At which share of W replaced by Mn does the lattice parameter a of ReW (Cmmm) reach 3.102 Å, within 0.002 Å? This is answered with PET-OMat-S calculations in UPET. Only the following settings can be run: 0, 6.25, 12.5 and 25 %.

A first calculation at 25 % gives 3.087 Å. Next run: 12.5 %, which gives 3.102 Å. It was chosen because the first run used a setting at one end of the range and gave too low a value, so all remaining candidates lie on one side. With this, the target 3.102 Å is met within the tolerance. The search is complete.